## Strain along [0001] under uniaxial stress that gives ZnBeS2 (P3m1) the wanted band gap

At which strain along [0001] under uniaxial stress does the band gap of ZnBeS2 (P3m1) come to 2.844 eV? The answer is found by calculations with PBEsol in VASP 6.6.1. A deviation of up to 0.010 eV is accepted. The available settings are limited to -2, -1, 0, +1 and +2 %.

The first run is at −2 %. It gives 3.039 eV. With 0 %, the second run gives 2.954 eV. It is chosen because the first run, made at the end of the range, gave a value that is too high. Only one side of the range was left to search. A linear estimate from the last two runs puts the target near +2.6 %. The closest setting that can be used is +2 %. It gives 2.848 eV. This value lies within the tolerance. The search is complete after three runs.